At what biaxial strain in the (0001) plane does the density of Si5Ge3 (P3m1) come to 3.632 g/cm³, within 0.004 g/cm³? This is settled by calculations with LAMMPS 22 Jul 2025 using Tersoff. It should be kept in mind that the available settings are limited to -1.5, -1, -0.5 and 0 %.

At 0 %, the initial calculation yields 3.549 g/cm³. The result so far was too low, and since stretching a crystal usually lowers its density, the next run used -1 %, which gave 3.603 g/cm³. On a linear estimate the target lies at about -1.54 %, and at -1.5 %, the nearest setting available, one obtains 3.630 g/cm³. This value is within the tolerance of the target, so no further runs were needed, and the search was complete after three runs.